## The biaxial strain in the (0001) plane at which Nb2PbO6 (R3) attains a given band gap

Calculations with PBEsol in VASP serve to find the biaxial strain in the (0001) plane at which the band gap of Nb2PbO6 (R3) equals 2.571 eV within 0.007 eV. The crystal structures had been relaxed beforehand with PBE. No settings other than -1, -0.5, 0, +0.5 and +1 % were accessible to the calculations.

The search starts at 0 %, which gives 2.655 eV. Since the value is too high and one run leaves the direction open, the next run is at +0.5 %, giving 2.624 eV.

A linear estimate from the last two runs puts the target near +1.35 %. The closest setting available is +1 %, which gives 2.574 eV. With this value inside the tolerance, no further runs are needed.